The search covers 14 films that contain magnesium, looking for a work function of 2.6 eV give or take 0.1 eV. Each candidate is calculated in turn, with PBEsol in VASP.

Values of mean nearest-neighbour distance for the candidates come from earlier calculations and are given below.

```
candidate          crystal structure                     film  mean nearest-neighbour distance (Å)
MgMn2CdGe2(001)                    –  13 Å, Cd at the surface                               2.5615
Li2Mg15Cd3(111)                    –  13 Å, Li at the surface                               3.1016
MgZrInRu(110)                   P4mm                    9.3 Å                               2.7308
MgRh(110)                  CsCl type                    6.5 Å                               2.6273
Mg2Zn3CdO6(10-10)                  –  10 Å, Cd at the surface                               2.0590
Mg3ZnCdO5(100)                     –   9 Å, Cd at the surface                               2.0494
MgAg(10-10)                     R-3m                    3.5 Å                               2.7774
Mg6CdAg(10-11)                     –   7 Å, Ag at the surface                               2.8560
Mg3Cd(10-11)                       –   7 Å, Cd at the surface                               2.9779
CaMgCuO3(001)                      –  12 Å, Mg at the surface                               2.0108
MgAl2AgPt4(001)                    –  10 Å, Ag at the surface                               2.5538
MgCdAg2(110)                 Heusler                    9.3 Å                               2.8352
Sr5Mg(10-10)                     R32                    6.0 Å                               3.5553
Mg9In6Sn5(0001)                    –  13 Å, In at the surface                               3.0704
```

Among films that contain magnesium, a larger mean nearest-neighbour distance has mostly gone with a smaller work function in earlier results. The search uses this as a guide, within films that contain magnesium.

1. First candidate: MgZrInRu(110). It gives 4.2 eV.
2. That is too high, so next comes a crystal with a larger mean nearest-neighbour distance: Sr5Mg(10-10), at 3.5553 Å. It gives 2.6 eV.

This crystal is the one sought. The search is complete after two runs.